Among 9 crystals of space group F-43m, a crystal with a volume per atom of 15.287 Å³, within 0.060 Å³, is sought. Each volume per atom comes from a SevenNet-0 calculation in SevenNet 0.13.0, done one candidate after another.

The mean atomic mass of each candidate is already known and is listed below.

```
candidate	mean atomic mass (u)
MgZnAl4O8	23.3
Zn2GaPt	98.9
CsLaTiNbO6	50.9
BaNaHfBiO6	64.4
AlCuAgRh	75.3
AlNiCuAg	64.3
BaNaTiBiO6	51.3
ZnIn4CdO8	54.6
BaNaZrBiO6	55.7
```

The choice is guided by earlier results for crystals of space group F-43m: those with a higher mean atomic mass mostly have a larger volume per atom.

The first candidate is MgZnAl4O8, with a volume per atom of 9.747 Å³.

Zn2GaPt follows, as its mean atomic mass of 98.9 u is higher and the last result was too low. The result is 15.273 Å³.

That value lies within the tolerance, and the search among crystals ends here after two runs.